Search over strain along [001] under uniaxial stress for a target minimum direct gap in ZrS2 (P2_1/c)

Using VASP with PBEsol, we locate the strain along [001] under uniaxial stress at which ZrS2 (P2_1/c) reaches a minimum direct gap of 0.825 eV to within 0.005 eV. The available settings are limited to -0.75, 0, +0.75 and +1.5 %.

The search begins at −0.75 %, which gives 0.895 eV. Since the first run starts from the edge of the range and gives too high a value, the search can only move one way. The run with 0 % follows and gives 0.853 eV. The last two runs define a straight line that meets the target at about +0.50 %. We therefore calculate at +0.75 %, the nearest option, which gives 0.822 eV. The search therefore ends after three runs, since the result falls within the tolerance.